Goal: find, among 10 crystals of three elements, a crystal whose effective hole mass is within 0.07 mₑ of 1.81 mₑ. The effective hole mass of each candidate is calculated separately with PBEsol in GPAW. The candidates and their minimum direct gaps, as obtained in earlier calculations, are as follows.

| candidate | structure | minimum direct gap (eV) |
|---|---|---|
| ScIn2N3 | P-3m1 | 1.228 |
| Hf3SnO8 | Immm | 2.676 |
| Zn4S3O | Cm | 0.679 |
| Zr2SN2 | P-3m1 | 1.550 |
| MgZn5S6 | R3 | 2.271 |
| Ca3BiCl3 | Pm-3m | 1.674 |
| Al2GaP3 | I-4m2 | 1.775 |
| MgSiO3 | R3c | 5.530 |
| MgTa2O6 | P4_2/mnm | 2.921 |
| K2WO4 | C2/m | 4.746 |

Earlier results show a trend for crystals of three elements. Those whose minimum direct gap is larger mostly have a larger effective hole mass, and this guides the selection.

1. For Al2GaP3, the first candidate, the effective hole mass comes out at 0.29 mₑ.
2. To bring the value up, K2WO4 is chosen for its larger minimum direct gap of 4.746 eV. It yields 3.02 mₑ.
3. A straight line through the last two results puts the target at a minimum direct gap of about 3.429 eV. Of the remaining crystals, MgTa2O6 comes nearest (2.921 eV) and gives 1.96 mₑ.
4. Joining the last two results by a straight line gives a minimum direct gap of roughly 2.663 eV. Among those left, Hf3SnO8 is nearest at 2.676 eV. It yields 1.85 mₑ.

With this result the crystal in question is found, after four runs.